Calculations with LDA, run in VASP, can tell us at which pressure the lattice parameter a of Ba2ZrTiO6 (P4/mmm) comes to 4.038 Å, within a tolerance of 0.005 Å. Only the following settings can be computed: 0, 4, 8 and 16 GPa.

A first calculation at 0 GPa yields 4.064 Å. The value so far is too high. Since pressure usually shortens the lattice parameters, the next setting to try is 8 GPa, on the side this points to. It gives 4.010 Å. A straight line through the last two runs reaches the target at about 3.9 GPa. The nearest available setting is 4 GPa, which gives 4.036 Å. This result is within the tolerance, which brings the search to an end.